### Screening films that contain titanium for a chosen density of states near the Fermi level

Among 13 films that contain titanium, one with a density of states near the Fermi level of 1.094 states/eV per atom, within 0.040 states/eV per atom, is sought. Candidates are calculated one at a time with PBEsol in GPAW 26.7.0. Earlier calculations supply the following values of mean nearest-neighbour distance:

| candidate | crystal structure | film | mean nearest-neighbour distance (Å) |
|---|---|---|---|
| YTi2S4I(101) | P4/mmm | 4.1 Å | 2.3958 |
| TiNbSi2Ge2(100) | C2 | 8.5 Å | 2.5502 |
| TiNiSiGe(100) | Pmn2_1 | 7.6 Å | 2.4194 |
| TiSiGe(010) | P2_1/c | 7.3 Å | 2.5017 |
| Ti2Ga(11-20) | P6_3/mmc | 9.0 Å | 2.6249 |
| Ti2NiIrSi2(100) | Pmn2_1 | 3.7 Å | 2.4002 |
| Ti2NbN3(001) | I4/mmm | 6.4 Å | 2.0758 |
| ZrTiSiGe(100) | P2_1/m | 9.7 Å | 2.5628 |
| TiC(110) | rock salt | 6.1 Å | 2.0233 |
| TiCuRu2(110) | P4/mmm | 4.3 Å | 2.5241 |
| TiTa2(0001) | P-3m1 | 8.5 Å | 2.6623 |
| TiNbCu2(100) | P2/m | 9.6 Å | 2.6097 |
| TiTa(100) | Cmmm | 4.9 Å | 2.7228 |

The choice is guided by earlier results for films that contain titanium: where the mean nearest-neighbour distance is larger, the density of states near the Fermi level is mostly higher as well. The search starts with TiSiGe(010): 0.791 states/eV per atom. The value is too low, so TiTa2(0001) is tried next for its larger mean nearest-neighbour distance of 2.6623 Å. It gives 1.671 states/eV per atom. A linear estimate from the last two results points to a mean nearest-neighbour distance of about 2.5570 Å. The nearest remaining candidate is ZrTiSiGe(100), at 2.5628 Å, which gives 0.864 states/eV per atom. The last two results, joined by a straight line, suggest a mean nearest-neighbour distance of about 2.5912 Å. Among the rest, TiNbCu2(100) (2.6097 Å) is nearest. It gives 1.091 states/eV per atom. Being close enough to 1.094 states/eV per atom, this crystal ends the search.